**Which thickness of a film with (11-20) faces gives BP (wurtzite) the ionisation energy we want**

This search looks for the thickness of a film with (11-20) faces that gives BP (wurtzite) an ionisation energy of 5.926 eV, within 0.010 eV. All runs use HSEsol in VASP. We relaxed the structures with LDA first and then ran the calculations on them. Runs can only be done at the following settings: 4.7, 6.3, 7.9 and 9.5 Å.

The first run, at 6.3 Å, gives 6.162 eV. The value is too high, but one run does not show the direction. We try 4.7 Å next and get 6.200 eV. The last step went the wrong way, so the next run is on the other side, at 7.9 Å. It gives 6.161 eV. The step helped but did not get us there, so we push on to 9.5 Å, which gives 5.931 eV. The target of 5.926 eV is met within the tolerance, and the search ends here.